Which of 14 crystals of space group Im-3m has an elastic constant C12 of 83.2 GPa, within 8.0 GPa? The elastic constant C12 is calculated with PBEsol in the unnamed plane-wave code, one candidate at a time.

Table: formation energy for each candidate, taken from earlier calculations.

```json
[
  {"candidate": "MnNi4Ge3", "formation energy (eV/atom)": -0.172},
  {"candidate": "V7Pt", "formation energy (eV/atom)": -0.227},
  {"candidate": "Fe4Co3Pd", "formation energy (eV/atom)": 0.076},
  {"candidate": "MnFe4Co3", "formation energy (eV/atom)": 0.028},
  {"candidate": "TaW7", "formation energy (eV/atom)": -0.054},
  {"candidate": "Rb4Br3Cl", "formation energy (eV/atom)": -1.859},
  {"candidate": "K4I3Cl", "formation energy (eV/atom)": -1.643},
  {"candidate": "Ti3W5", "formation energy (eV/atom)": -0.001},
  {"candidate": "Ta3W5", "formation energy (eV/atom)": -0.103},
  {"candidate": "LiMg4B3N6", "formation energy (eV/atom)": -0.798},
  {"candidate": "Nb3W5", "formation energy (eV/atom)": -0.062},
  {"candidate": "GaNi4Ge3", "formation energy (eV/atom)": -0.194},
  {"candidate": "Sc4Al3Ru", "formation energy (eV/atom)": -0.503},
  {"candidate": "K4Br3Cl", "formation energy (eV/atom)": -1.834}
]
```

Among crystals of space group Im-3m, a higher formation energy mostly goes with a higher elastic constant C12, as earlier results show. The search uses this to pick candidates.

Starting with TaW7, the elastic constant C12 comes out as 197.7 GPa.

Too high, so we move to a lower formation energy. For LiMg4B3N6, with −0.798 eV/atom, the result is 43.7 GPa.

The linear estimate from the last two results places the target near a formation energy of −0.607 eV/atom. The closest candidate left is Sc4Al3Ru (−0.503 eV/atom), which yields 82.4 GPa.

Its value matches the target of 83.2 GPa within the tolerance, so this is the crystal we were looking for.